Among 8 crystals that contain nitrogen, the workflow seeks one with a minimum direct gap within 0.1 eV of 2.1 eV, calculating the minimum direct gap with HSE06 in VASP for one candidate at a time. Structure relaxation was done separately, with rev-vdW-DF2. The following table gives the mean atomic mass of every candidate, known in advance.

```
candidate          mean atomic mass (u)
CuBiNCl (R3m)                      80.5
CaInH2N (P-6m2)                    34.2
AgBiNCl (R3m)                      91.6
CuBiNF (P3m1)                      76.4
LiBiNF (P3m1)                      62.2
InB2N3 (P6_3/mcm)                  29.7
AlBN2 (C2/m)                       16.5
BN (rock salt)                     12.4
```

Among crystals that contain nitrogen, earlier results show that a higher mean atomic mass mostly goes with a smaller minimum direct gap. This guides the choice of candidates.

Starting with BN, the result is 7.2 eV.

Too high. A candidate with a higher mean atomic mass is next, AgBiNCl (91.6 u), which gives 2.1 eV.

This crystal is the one sought, and the search ends.